**Finding the pressure that gives Ga2CO (P3m1) a chosen change in volume per atom**

We want to know at which pressure the change in volume per atom of Ga2CO (P3m1) reaches -6.54 %, within 0.20 %. We answer this with PBE calculations in Quantum ESPRESSO 7.5. Runs are available at 2.5, 5, 7.5 and 10 GPa and at no other settings.

Starting at 2.5 GPa, we get a result of -1.86 %. With the first run at a limit of the range and its value too high, the remaining choices all lie on one side. The run at 7.5 GPa yields -5.09 %. Fitting a straight line through the last two runs, we expect the target near 9.7 GPa. The closest setting available is 10 GPa, and there the result is -6.51 %. This is within the tolerance, so the search is complete.